**Which of the crystals that contain niobium has the Debye temperature I need**

Goal: find which of 14 crystals that contain niobium comes to a Debye temperature of 480.37 K, within 7.00 K. I ran PBEsol in CP2K, one candidate after another.

I collected the volume per atom of the candidates from earlier calculations in this table:

```
candidate          structure  volume per atom (Å³)
NbCoIrRu                Pmmm                 13.66
Ba2ZrNbO6              Fm-3m                 14.34
SrNbO3      cubic perovskite                 13.14
Hf2Nb2PC2N            I4/mmm                 12.80
NbSi                    Cmmm                 15.59
La2NbCrGe6             P-3m1                 19.78
NbFeSb          half-Heusler                 17.43
NbGe2                 I4/mmm                 16.45
NbMo2              CdI2 type                 16.16
NbAl                    Cmmm                 16.51
KBaNbPbO6              F-43m                 14.64
NbSiBi                P4/nmm                 19.70
NbFeP           half-Heusler                 14.05
NbB2                  P6/mmm                  9.13
```

I chose the next candidate using a trend from earlier results for crystals that contain niobium: where the volume per atom is larger, the Debye temperature is mostly lower. The first candidate is La2NbCrGe6, and its Debye temperature comes out as 374.90 K. That is too low, so next is a crystal with a smaller volume per atom: NbFeSb, with 17.43 Å³. It gives 399.59 K. From a linear estimate over the last two runs, the volume per atom should be about 9.74 Å³. The closest remaining candidate is NbB2 at 9.13 Å³, which gives 875.60 K. Drawing a straight line through the last two results points to a volume per atom near 16.02 Å³. I ran NbMo2, with 16.16 Å³, and got 430.20 K. A straight line through the last two results puts the target at a volume per atom of about 15.37 Å³. The nearest candidate left is NbSi (15.59 Å³), and it gives 462.32 K. Below the target, so I went to a smaller volume per atom. KBaNbPbO6 (14.64 Å³) gives 480.06 K. This is the crystal I was looking for, so the search ends here.